Which thickness of a film with (101) faces brings the density of states near the Fermi level of WGe2 (I4/mmm) to its target value

Using LDA in SIESTA 5.4.2, we searched for the thickness of a film with (101) faces that brings the density of states near the Fermi level of WGe2 (I4/mmm) to 0.420 states/eV per atom, with a tolerance of 0.007 states/eV per atom. Structural relaxation had already been carried out with r2SCAN before these values were calculated. The calculations could only be carried out at 6.1, 9.2, 12.3 and 15.3 Å, so the answer has to be read from these settings.

At 12.3 Å, the first calculation returned 0.405 states/eV per atom.

As the value fell short of the target and one point could not show the way, we added a run at 9.2 Å, which returned 0.422 states/eV per atom.

The result matches the target of 0.420 states/eV per atom within the tolerance, and with two runs made the search was finished.